Using VASP and PBEsol, the volume per atom is calculated for candidates from a set of 11 crystals that contain germanium, one at a time, until a value within 0.500 Å³ of 23.177 Å³ is found. For guidance, the previously known mean atomic mass of each candidate is listed.

| candidate | structure | mean atomic mass (u) |
|---|---|---|
| La5Ge3 | P6_3/mcm | 114 |
| Ge2SnTeSe2 | P-3m1 | 92 |
| Sr2SiGeO6 | P4/mmm | 37 |
| ScTaGe2O8 | I-4m2 | 42 |
| Ge8Te7S | Pmmm | 94 |
| ZrPt7Si5Ge3 | Pm | 113 |
| Fe6NiGe | P4/mmm | 58 |
| Ge6Te2Se3S | Pm | 80 |
| Si2Ge | P6_3/mmc | 43 |
| Mn3Fe3Ge2 | P-6m2 | 60 |
| VMoSi3Ge | Amm2 | 51 |

The choice is guided by earlier results for crystals that contain germanium: in these, the volume per atom is mostly larger where the mean atomic mass is higher.

1. The first candidate is Ge8Te7S. Its volume per atom is 24.926 Å³.
2. The value is too high. Ge2SnTeSe2, with its lower mean atomic mass of 92 u, is calculated next and yields 24.467 Å³.
3. Above target. Selecting a lower mean atomic mass: Ge6Te2Se3S, mean atomic mass 80 u, result 22.841 Å³.

This crystal meets the criterion, which concludes the search.